## Determination of the biaxial strain in the (0001) plane at which Hf2SiC (R-3m) attains a prescribed strain normal to the plane

The aim is to find the biaxial strain in the (0001) plane that brings the strain normal to the plane of Hf2SiC (R-3m) to -2.1 %, within 0.2 %. This is done by a sequence of calculations with SevenNet-0 in SevenNet. The settings open to calculation are restricted to -2, -1, +1 and +2 %.

A value of -1.0 % results from the first run, at +1 %. Because the current result is too high and a crystal that is stretched in a plane usually gets thinner across it, the search proceeds to +2 %. The value found there is -2.1 %. This is within the tolerance, and the search ends.